Search over share of S replaced by Te for the refractive index of Li2S (antifluorite)

At which share of S replaced by Te does the refractive index of Li2S (antifluorite) reach 2.255, within 0.010? Calculations with PBEsol in Quantum ESPRESSO answer this. Values are available at 0, 25, 75 and 100 %. Other settings have no entries.

The first run, at 75 %, gives 2.214.

This is too low. One run does not show which way to go, so a second run is made at 25 %. It gives 2.073.

A linear estimate places the target at about 90 %. So the next run is at 100 %, which gives 2.261.

This is within the tolerance. The search ends here.

The following table gives every run in order.

| share replaced (%) | long-wavelength refractive index |
|---|---|
| 75 | 2.214 |
| 25 | 2.073 |
| 100 | 2.261 |